Runs with PBE+D3(BJ) in VASP are used to find the pressure at which ZnSnO2 (P4mm) reaches a volume per atom of 14.380 Å³. A deviation of up to 0.080 Å³ is accepted. Calculations are available only at 0, 1, 2, 3 and 4 GPa.

A first calculation at 0 GPa yields 15.960 Å³. A result that is too high calls for a change of setting. The change is chosen because pressure lowers the volume per atom. 2 GPa is taken next. It yields 14.986 Å³. By a straight line through the last two results, the target lies at about 3.2 GPa. Of the available settings, 3 GPa is nearest. It yields 14.636 Å³. The straight line through the last two points gives 3.7 GPa. The nearest possible setting is 4 GPa. There the value is 14.341 Å³. This meets the target. At 4 GPa the value is 14.341 Å³. The search took four runs.